**Tuning the band gap of Si5Ge6Sn (P-4m2) by shear strain between [110] and [001]**

We want the shear strain between [110] and [001] at which Si5Ge6Sn (P-4m2) has a band gap of 0.832 eV, to within 0.005 eV. The runs below use HSE06@PBE in GPAW. The structures used here were first relaxed with PBE. The tabulated values were then calculated on those fixed structures. For this question, the choice is limited to 0, +1.12, +2.25 and +3.38 %, since those are the only settings at which runs are possible.

A first calculation at +3.38 % returns 0.702 eV.

We began at the edge of the range of settings, and the value fell short. The search can only continue on the remaining side, and the next candidate is +2.25 %, giving 0.787 eV.

Since the last step moved toward the target without reaching it, we go further, to +1.12 %, and obtain 0.819 eV.

The direction was right, but the step was too short. The next run, further on at 0 %, gives 0.831 eV.

That result is close enough to the target, and the search ends.